Among 15 crystals of space group P3m1 that contain phosphorus, we look for one whose minimum direct gap equals 0.849 eV to within 0.070 eV. The minimum direct gap is calculated with rSCAN in GPAW, one candidate after another. The starting point for these calculations was a set of structures already relaxed with r2SCAN.

The table below lists the mean atomic mass of every candidate, which is known in advance.

| candidate | mean atomic mass (u) |
|---|---|
| Al2BAsP2 | 33.6 |
| Al3SbAsP | 51.4 |
| GaIn5P6 | 69.1 |
| Al3AsP2 | 36.3 |
| GaAlP2 | 39.7 |
| GaIn5As3P3 | 80.1 |
| AlIn2AsP2 | 65.6 |
| AlInSbP | 73.6 |
| AlGa4InP6 | 50.5 |
| Al2GaInP4 | 45.3 |
| Al2GaP2N | 33.3 |
| Al5GaAs3P3 | 43.5 |
| Al2InAsP2 | 50.9 |
| Al2GaAsP2 | 43.4 |
| GaIn2AsP2 | 72.7 |

Our choice is guided by earlier results for crystals of space group P3m1 that contain phosphorus, in which a higher mean atomic mass mostly went along with a smaller minimum direct gap. Our first choice is GaIn2AsP2, for which we obtain 0.417 eV. As the last result is too low, we pick GaIn5P6, whose mean atomic mass of 69.1 u is lower, and find 0.813 eV. This crystal thus meets the target of 0.849 eV within the tolerance, and the search is complete after two runs.